Using the biaxial strain in the (100) plane to bring the mean nearest-neighbour distance of W3Si4Ge2 (Cm) to a wanted value

Suppose we need W3Si4Ge2 (Cm) with a mean nearest-neighbour distance of 2.6083 Å, within 0.0005 Å. Which biaxial strain in the (100) plane achieves this? Calculations with r2SCAN in VASP 6.6.1 will tell. Calculations are available only at the following settings: 0, +0.75, +1.5 and +2.25 %.

We begin at +1.5 % and obtain 2.6106 Å. The value so far is too high. Because stretching a crystal usually moves its atoms apart, the next setting should lie on the side this indicates, so we try +0.75 %. It gives 2.6080 Å. With this result inside the tolerance, the search ends after two runs.